Finding the right pressure for a target density in Zr2TiO6 (Immm)

At which pressure does the density of Zr2TiO6 (Immm) come to 5.95 g/cm³, within 0.01 g/cm³? I tried to answer this with PET-OMat-S+D3(BJ) calculations in UPET 0.3.1. The settings available to me were limited to 0, 2.5, 5, 7.5 and 10 GPa.

I started at 0 GPa and got 5.78 g/cm³. So far the value was too low. It is well established that pressure raises the density, so the next setting to try was 5 GPa, and it gave 5.89 g/cm³. The linear estimate from the last two runs is about 7.7 GPa. The nearest setting I can use is 7.5 GPa, which gives 5.94 g/cm³. That result lies within the tolerance, so three runs were all it took.